We sought the crystal among 10 crystals of three elements whose effective hole mass is 4.64 mₑ, within 0.08 mₑ. The effective hole mass was calculated for one candidate at a time with r2SCAN in VASP. The table below lists the band gap of each candidate, taken from earlier calculations.

```
candidate	band gap (eV)
CrPO4 (Cmcm)	1.735
HfSi5N8 (R-3m)	2.484
CaZn2O3 (I4/mmm)	1.712
Na2HgI4 (I-4)	2.649
KSnSb (P6_3mc)	0.526
LiInSe2 (P-4m2)	1.711
Zn3HgTe4 (P3m1)	0.820
Y2CdSe4 (spinel)	1.084
WSnO4 (P2_13)	3.853
Ca2SnO4 (I4/mmm)	3.668
```

Among crystals of three elements, a larger band gap mostly goes with a larger effective hole mass, according to earlier results. We use this to guide the search.

For the first candidate, LiInSe2, the effective hole mass came out as 0.49 mₑ.

The last result fell short of the target. We therefore moved to a larger band gap and calculated WSnO4 (3.853 eV), obtaining 4.67 mₑ.

It is therefore the crystal that was looked for. The search required two runs.